**Screening crystals of space group P-6m2 that contain nitrogen for a target density**

The question was which of 10 crystals of space group P-6m2 that contain nitrogen had a density of 9.3 g/cm³, within 0.3 g/cm³. I calculated the density for one candidate at a time with optB88-vdW in SIESTA. I already had the mean atomic mass for all candidates:

| candidate | mean atomic mass (u) |
|---|---|
| TaWN2 | 98.2 |
| HfAlRu3N3 | 68.8 |
| AlBN2 | 16.5 |
| ScV2IN2 | 50.3 |
| BN | 12.4 |
| ZrNbN2 | 53.0 |
| ZnSnN2 | 53.0 |
| HfTi3AlN3 | 48.9 |
| ZnSiN2 | 30.4 |
| Ga2PN | 46.1 |

Among crystals of space group P-6m2 that contain nitrogen, earlier results showed mean atomic mass and density mostly rising together: a higher mean atomic mass usually meant a higher density. This guided the choice. The first candidate was HfTi3AlN3, and its density came out as 6.7 g/cm³. Too low, so I moved to a higher mean atomic mass and tried HfAlRu3N3, whose mean atomic mass is 68.8 u. The result was 9.4 g/cm³. That matched the target of 9.3 g/cm³ within the tolerance, which made this crystal the answer.